### Which value of the biaxial strain in the (001) plane gives Sn2P2O7 (P2_1/c) the required band gap

Here is a search problem. For Sn2P2O7 (P2_1/c), at which biaxial strain in the (001) plane does the band gap come to 3.24 eV within 0.01 eV? The runs use LDA in CP2K 2026.2. Before these calculations, the crystal structures had been relaxed with PBEsol. For this exercise, a calculation can be done at -1.5, 0, +1.5 and +3 %, but not in between or beyond these values.

Our first try is at +3 %, and it comes out at 3.38 eV. We began at one end of the range and got a value above the target. The search can only continue in one direction now. Trying +1.5 % gives 3.30 eV.

A linear estimate from the last two runs puts the target at roughly +0.4 %. The nearest setting we can use is 0 %, which gives 3.23 eV. That is within the tolerance of the target, so no further runs are needed.